# Which of the crystals that contain potassium has the wanted band gap

There are 15 crystals that contain potassium to choose from. The aim is a band gap of 7.00 eV, within 0.20 eV. Candidates are calculated one after the other with PBEsol in the unnamed code.

Below, the candidates appear with their known mean atomic mass.

| candidate | structure | mean atomic mass (u) |
|---|---|---|
| K4TaNb3O12 | Cmmm | 40 |
| KCl | CsCl type | 37 |
| KF | rock salt | 29 |
| K4Sn | Im-3m | 55 |
| K2PtBr6 | Fm-3m | 84 |
| KPH2SO3 | Cm | 19 |
| KHF2 | I4/mcm | 20 |
| KTaO3 | cubic perovskite | 54 |
| K2Pt | Fm-3m | 91 |
| K2Te | antifluorite | 69 |
| K2NiO2 | I4/mmm | 34 |
| K4OBr2 | I4/mmm | 47 |
| K2NaInF6 | Fm-3m | 33 |
| K2PdC2 | P-3m1 | 42 |
| K3SBr | Pm-3m | 46 |

For crystals that contain potassium, earlier results indicate that the mean atomic mass and the band gap tend to move in opposite directions. This informs which candidate to try. The starting candidate is K3SBr. The value obtained is 1.71 eV. Too low. We move to a lower mean atomic mass and select KHF2, with 20 u. There the value is 7.07 eV. With this result the target is met. The search ends here.